Selecting from crystals of three elements by target band gap

One candidate at a time, the band gap of 12 crystals of three elements is calculated with PBEsol+D3 in GPAW 26.7.0 until one comes to 1.01 eV within 0.10 eV. Structures come from an earlier relaxation with PBEsol. Each candidate's mean atomic mass is known in advance:

| candidate | structure | mean atomic mass (u) |
|---|---|---|
| BaSi6N8 | Imm2 | 27.9 |
| Ga2AsP | R3m | 61.3 |
| Si2GeN4 | Imma | 26.4 |
| BaMg2Sb2 | P-3m1 | 85.9 |
| CdZnS2 | P3m1 | 60.5 |
| Ge2Sn3C | I-4m2 | 85.6 |
| K4ZnP2 | R-3m | 40.5 |
| Ba3CaSi8 | Cmmm | 56.4 |
| GaIn3As4 | Cm | 89.2 |
| ZnSiO3 | R32 | 28.3 |
| BSb3As4 | Amm2 | 84.5 |
| Al7InN8 | Cm | 26.0 |

The choice is guided by earlier results for crystals of three elements: where the mean atomic mass is higher, the band gap is mostly smaller. First comes Al7InN8. Its band gap is 2.60 eV. Above target. Next is CdZnS2, whose mean atomic mass is higher, at 60.5 u. It returns 1.27 eV. The straight line through the two latest results meets the target at a mean atomic mass near 67.2 u. The next candidate, Ga2AsP (61.3 u), returns 1.02 eV. That matches the target of 1.01 eV within the tolerance, so this is the crystal looked for, found after three runs.